## Finding the pressure that gives H4SeC7 (Pbca) a chosen band gap

Calculations with HSE06+D3 in VASP 6.6.1 are used to find the pressure at which H4SeC7 (Pbca) has a band gap of 3.234 eV. A deviation of up to 0.030 eV is accepted. Runs can only be done at 0, 1, 2 and 4 GPa.

The first setting is 0 GPa, and it gives 3.433 eV.

An end setting was tried first, and the value it gave lies above the target. The remaining candidates are therefore all on one side. 2 GPa is next and yields 3.109 eV.

A linear estimate from the last two runs points to about 1.2 GPa. The closest setting on offer is 1 GPa. It gives 3.248 eV.

This is within the tolerance. The search is complete.